### The transverse speed of sound of crystals that contain cobalt and the search for a target value

Search over 9 crystals that contain cobalt for a transverse speed of sound of 2.07 km/s within 0.03 km/s. Method: EAM in LAMMPS, one candidate per run.

Known mean nearest-neighbour distances of the candidates, from earlier calculations:

```
candidate,mean nearest-neighbour distance (Å)
CoNiCu2 (Pmm2),2.50
Fe2Co5Pt3 (P3m1),2.52
CoNiPt (P3m1),2.52
CoNiCu (Imm2),2.51
Co3NiCu5Pt (P4mm),2.52
Fe2CoNi (P3m1),2.52
CoNi2Pt3 (P2/m),2.59
Co4AgPd3 (R-3m),2.66
FeCo2Ni (Cmmm),2.51
```

The choice is guided by earlier results for crystals that contain cobalt: a larger mean nearest-neighbour distance mostly means a lower transverse speed of sound.

FeCo2Ni comes first and yields 2.56 km/s. To come down, the search turns to a larger mean nearest-neighbour distance: CoNi2Pt3 (mean nearest-neighbour distance 2.59 Å) yields 1.89 km/s. Below the target, so a smaller mean nearest-neighbour distance is needed: Fe2Co5Pt3, at 2.52 Å, gives 2.05 km/s. So this crystal is the one sought.